## Selecting among crystals of the WC type by c-axis thermal expansion coefficient at 300 K

There are 11 crystals of the WC type to choose from. The aim is a c-axis thermal expansion coefficient at 300 K of 8.56 ×10⁻⁶/K, within 0.40 ×10⁻⁶/K. Candidates are calculated one after the other with PET-OMAD-S in UPET. We already have the shear modulus of each candidate from earlier calculations. The values are as follows.

\begin{tabular}{lr}
\hline
candidate & shear modulus (GPa) \\
\hline
NbN & 187.1 \\
VN & 257.5 \\
TaN & 199.5 \\
TaC & 128.7 \\
WSi & 95.8 \\
MoC & 212.2 \\
LiMg & 12.1 \\
CdPt & 47.1 \\
NbC & 111.3 \\
WP & 124.5 \\
MgPt & 26.5 \\
\hline
\end{tabular}

Earlier results for crystals of the WC type show a pattern. Those with a higher shear modulus mostly have a smaller c-axis thermal expansion coefficient at 300 K. This guides our choice among them.

We start with NbN. The calculation gives 3.71 ×10⁻⁶/K.

The result is too low. The search moves to a lower shear modulus. The next candidate is TaC, at 128.7 GPa. It yields 8.49 ×10⁻⁶/K.

This is within the tolerance of the target. This crystal is the one we were looking for.